Calculations with PBEsol in VASP were used to find the biaxial strain in the (0001) plane that brings the band gap of ZnBeTeSe (P3m1) to 1.06 eV within 0.02 eV. The computed settings are restricted to -3, -1.5, 0, +1.5 and +3 %.

The search starts at 0 %, with a result of 1.19 eV.

The value is too high. To determine the direction of change, a second run at +3 % was made, which gives 1.23 eV.

The last step went in the wrong direction, so the next run was made on the other side, at -3 %. It gives 0.83 eV.

Since the results at -3 % and 0 % bracket the target, -1.5 % was chosen next. It gives 1.07 eV.

This meets the target within the tolerance, so the search terminates.

Exactly 1.06 eV is expected at about -1.56 %, as interpolated between the runs.